Target band gap in films that contain cadmium

We search 14 films that contain cadmium for a band gap of 1.42 eV, within 0.08 eV. One candidate is calculated at a time, with PBEsol in VASP. Below is the mean nearest-neighbour distance for each candidate. These values come from earlier calculations.

```json
[
  {"candidate": "MgCd2Te3(010)", "crystal structure": "Imm2", "film": "13.7 Å", "mean nearest-neighbour distance (Å)": 2.773},
  {"candidate": "Cd2TeSe(100)", "crystal structure": "P4/nmm", "film": "6.3 Å", "mean nearest-neighbour distance (Å)": 2.727},
  {"candidate": "ZnCdTe2(110)", "crystal structure": "I-42d", "film": "8.9 Å", "mean nearest-neighbour distance (Å)": 2.641},
  {"candidate": "Sc2CdAgGe2(10-10)", "crystal structure": "–", "film": "8 Å, Cd at the surface", "mean nearest-neighbour distance (Å)": 2.694},
  {"candidate": "MgZn3CdS5(11-20)", "crystal structure": "R3m", "film": "3.9 Å", "mean nearest-neighbour distance (Å)": 2.278},
  {"candidate": "MgCd2HgSe4(010)", "crystal structure": "Cm", "film": "6.4 Å", "mean nearest-neighbour distance (Å)": 2.571},
  {"candidate": "CdPbTeS(11-20)", "crystal structure": "R3m", "film": "8.4 Å", "mean nearest-neighbour distance (Å)": 2.662},
  {"candidate": "CdSe(10-10)", "crystal structure": "wurtzite", "film": "3.7 Å", "mean nearest-neighbour distance (Å)": 2.568},
  {"candidate": "Al2CdPd(111)", "crystal structure": "–", "film": "7 Å, Al at the surface", "mean nearest-neighbour distance (Å)": 2.860},
  {"candidate": "CaLaCd2(110)", "crystal structure": "Heusler", "film": "5.4 Å", "mean nearest-neighbour distance (Å)": 3.189},
  {"candidate": "Cd5HgTe3Se3(010)", "crystal structure": "Cm", "film": "20.0 Å", "mean nearest-neighbour distance (Å)": 2.664},
  {"candidate": "LiCdO2(11-20)", "crystal structure": "R-3m", "film": "6.4 Å", "mean nearest-neighbour distance (Å)": 2.001},
  {"candidate": "Cd5SeS4(11-20)", "crystal structure": "R3m", "film": "4.2 Å", "mean nearest-neighbour distance (Å)": 2.462},
  {"candidate": "Na2CdFeAs2(001)", "crystal structure": "P-4m2", "film": "14.4 Å", "mean nearest-neighbour distance (Å)": 2.773}
]
```

Earlier results for films that contain cadmium show that those with a larger mean nearest-neighbour distance mostly have a smaller band gap. This guides the choice.

The search begins with CdSe(10-10), which gives 1.73 eV. This is too high. So a crystal with a larger mean nearest-neighbour distance is next: CdPbTeS(11-20), with 2.662 Å. It gives 1.12 eV. A straight line through the last two results points to a mean nearest-neighbour distance of about 2.616 Å. So ZnCdTe2(110), with 2.641 Å, is next. This gives 1.60 eV. No crystal was found. The mean nearest-neighbour distance of the wanted crystal is expected to lie between 2.641 Å and 2.662 Å, given the results and the rule that guided the search. None of the remaining candidates falls there. The nearest value came from ZnCdTe2(110): 1.60 eV. The search used three runs in total.